We searched 10 crystals that contain oxygen for a band gap of 3.748 eV within 0.200 eV, calculating one candidate at a time with PBE in VASP. The table lists the formation energy of each candidate, taken from earlier calculations.

| candidate | structure | formation energy (eV/atom) |
|---|---|---|
| Li2NiAuO4 | I-4m2 | -0.9468 |
| La5LuO9 | P3m1 | -3.4224 |
| SiGeS2O2 | Cmmm | -0.7732 |
| ZrGeO4 | P-42_1m | -2.4290 |
| V3WO8 | Cmmm | -2.2976 |
| Y2HfO5 | Cmcm | -3.5994 |
| BaSr2Sn3O9 | Cmmm | -2.1827 |
| SiCO4 | P2_1 | -1.7699 |
| ZnInTlO4 | R3m | -1.1606 |
| MnCdO2 | Pmmm | -1.1014 |

For crystals that contain oxygen, earlier results mostly pair a higher formation energy with a smaller band gap, and this guides the search.

The search begins with MnCdO2, at 0.000 eV.

Below the target, hence ZrGeO4 next, whose formation energy of -2.4290 eV/atom is lower. Result: 2.338 eV.

A straight line through the last two results puts the target at a formation energy of about -3.2296 eV/atom. Closest among those left is La5LuO9 (-3.4224 eV/atom), which gives 3.704 eV.

That matches 3.748 eV within tolerance, and this crystal is the one looked for, found after three runs.